The question was at which biaxial strain in the (0001) plane the mean nearest-neighbour distance of Ge3Sn (P3m1) reached 2.4838 Å, within 0.0010 Å. We answered it with LDA calculations in CP2K 2026.2. The answer had to come from runs at -0.8, 0, +0.8 and +1.6 %. Those were the only settings allowed.

First we tried 0 %. That gave 2.4745 Å. The current value was too low. The next step followed from the fact that stretching a crystal usually moves its atoms apart. We chose +0.8 %. It gave 2.4832 Å. That fell within the tolerance. No further run was needed.